## Finding a set Debye temperature among crystals that contain bismuth

Which of 9 crystals that contain bismuth has a Debye temperature of 346.44 K, within 10.00 K? Runs with PBEsol in VASP test one candidate at a time.

Table: mean nearest-neighbour distance for each candidate, from earlier calculations.

```
candidate             mean nearest-neighbour distance (Å)
Au2Bi (cubic Laves)                                  2.97
NaTi2BiO6 (P4/mmm)                                   2.07
GaCu2BiO4 (P-3m1)                                    1.92
Tl2Bi2Te3Se (Cm)                                     3.09
YPtBi (half-Heusler)                                 2.88
Sc3BBi (Pm-3m)                                       2.51
Ga2In2Bi3As (Pmm2)                                   2.70
Bi4Te3 (R-3m)                                        3.09
YSc3Ni4Bi4 (P-43m)                                   2.68
```

Among crystals that contain bismuth, a larger mean nearest-neighbour distance mostly goes with a lower Debye temperature, according to earlier results. We use this to choose the next candidate.

Tl2Bi2Te3Se is calculated first. The Debye temperature is 164.66 K.

The last result is too low, so the search moves to a smaller mean nearest-neighbour distance. YSc3Ni4Bi4 (2.68 Å) gives 310.81 K.

A straight line through the last two results puts the target at a mean nearest-neighbour distance of about 2.58 Å. Closest among those left is Sc3BBi (2.51 Å), which gives 405.60 K.

Result: no match found. The target was 346.44 K. The search rule and the completed runs place the expected mean nearest-neighbour distance between 2.51 Å and 2.68 Å. None of the remaining candidates falls in that interval. Closest value: 310.81 K, for YSc3Ni4Bi4.